Goal of this workflow: a strain normal to the plane of 1.245 % (within 0.200 %) for Hf3GeO8 (P-43m), reached by adjusting the biaxial strain in the (111) plane. Each run is a PBE calculation in VASP 6.6.1. You can choose from -2, -1, +1 and +2 %. Other settings cannot be run.

At +2 %, the first calculation comes out at -2.123 %. We know that a crystal that is stretched in a plane usually gets thinner across it. With the current value too low, the workflow steps to -1 % and obtains 1.116 %. This is within the tolerance of the target, so the search stops here.